The question here is which share of N replaced by C brings the maximum atomic spin moment of Mg4VN4 (P-43m) to 0.93 μB, within 0.01 μB. We answer it with PBEsol calculations in VASP 6.6.1. Runs are possible at 0, 6.25, 12.5 and 25 %, and at no other settings.

To begin with, a run at 6.25 % gives 0.91 μB.

The value is below the target, and it is not yet clear which way the setting should change. At 0 % the result is 0.97 μB. No setting hits the target. The target of 0.93 μB lies between the results for 0 % and 6.25 %, two neighbouring settings, yet neither comes within the tolerance. The closest is 6.25 %, at 0.91 μB. A straight line between the two results would reach the target at about 4.2 %.